## Strain along [100] under uniaxial stress as a control on the volume per atom of Ga2SnTe (I-42d)

At which strain along [100] under uniaxial stress would the volume per atom of Ga2SnTe (I-42d) come to 29.517 Å³, within 0.030 Å³? We answered this with PBEsol runs in VASP. Only the settings -1.5, 0, +1.5 and +3 % were accessible to the calculations.

The search began at 0 %, with a result of 29.567 Å³. -1.5 % came next and gave 29.441 Å³. It was chosen because the value had been too high and stretching a crystal usually gives it more volume. No setting met the tolerance. The target of 29.517 Å³ lay between the results for -1.5 % and 0 %, which are neighbouring settings, but neither was close enough. The closest was 0 %, at 29.567 Å³, and a straight line between the two results reached the target at about -0.6 %.